The density of HfO2 (P4_2/nmc) depends on the pressure. We seek the setting that gives 10.81 g/cm³, within 0.03 g/cm³, using calculations with PBE in VASP 6.6.1. The search is restricted to the settings at which runs can be performed, namely 0, 2.5, 5, 7.5 and 10 GPa.

We begin at 0 GPa, which yields 10.38 g/cm³. As the value found so far is too low and pressure raises the density, the search continues with 5 GPa. The result at this setting is 10.66 g/cm³. Drawing a straight line through the two most recent points, we expect the target at roughly 7.7 GPa. The closest setting we can use is 7.5 GPa. It gives 10.79 g/cm³. The result is within the tolerance, so the target of 10.81 g/cm³ is met and no further runs are needed.